The aim is to identify, among 13 crystals of three elements, one with a mean nearest-neighbour distance of 2.2523 Å within 0.0200 Å. The candidates are calculated one after the other with MACE-MPA-0 in MACE.

The following table gives the mean atomic mass of the candidates, which is available before any calculation is made.

```
candidate         structure  mean atomic mass (u)
Zr2Ta3C5               R-3m                    79
Sc5PN4                 R-3m                    31
Ru2SiO                P-6m2                    62
Al2CoIr              P4/mmm                    76
Ti2NbN3                Immm                    38
LiCdCl3    cubic perovskite                    45
TaFeP                  Pnma                    89
MgAl2O4                Cmcm                    20
TaNbS5                 P2/m                    62
CdZnS2                I-42d                    60
MgCo2O4                Pmmn                    29
SiGeO4                 P321                    27
Au2GeP2                Cmcm                   106
```

The choice is guided by a trend seen in earlier results for crystals of three elements: among them, a higher mean atomic mass mostly goes with a larger mean nearest-neighbour distance. A value of 2.3495 Å results for TaFeP, the first candidate. A crystal with a lower mean atomic mass is needed because the last value is too high. The choice falls on Zr2Ta3C5 (mean atomic mass 79 u), which gives 2.2634 Å. This crystal is therefore the one that was sought, and the search ends.